The aim is to find, among 13 crystals of four elements, a crystal whose effective electron mass is 0.141 mₑ within 0.030 mₑ. We use WC in GPAW and calculate one candidate at a time. Structure relaxation had been done separately, with PBEsol.

Earlier calculations give the band gap for every candidate, as listed here.

```
candidate    structure  band gap (eV)
Zn2Pb2SeS3        P3m1           0.61
ZnCd2HgTe4          Cm           0.31
Pb2SeSO6            Pm           2.82
Al2BAsP2          P3m1           0.91
AlGaInAs3         Imm2           0.44
Al2InSb2As          Cm           0.53
ScInCu2O4         C2/m           1.15
ZrHfSiO6            P1           4.90
Zn2Cd4Te3S3         C2           0.54
Al2GaSb2As          Cm           0.76
CaSnPbCl6         P312           2.87
VPb2AsO6          Amm2           1.14
Mg5HgTeSe5        P3m1           0.58
```

Earlier work on crystals of four elements shows that their effective electron masses mostly grow with their band gaps, so the band gap of a candidate is a fair guide to its effective electron mass.

The search begins with CaSnPbCl6. Its calculated effective electron mass is 0.794 mₑ.

Too high, so we pick a smaller band gap. For ScInCu2O4, with 1.15 eV, we get 0.511 mₑ.

We need a lower value, so we choose AlGaInAs3 with its smaller band gap of 0.44 eV. It gives 0.035 mₑ.

From the last two results, a linear estimate suggests a band gap of about 0.60 eV. We take Zn2Pb2SeS3, the nearest remaining crystal at 0.61 eV, and get 0.407 mₑ.

This is too high, so we go to a crystal with a smaller band gap: Al2InSb2As, whose band gap is 0.53 eV. It gives 0.059 mₑ.

The result is below the target. Next is Mg5HgTeSe5, with a larger band gap of 0.58 eV, which gives 0.130 mₑ.

This crystal meets the target of 0.141 mₑ, so the search stops after six runs.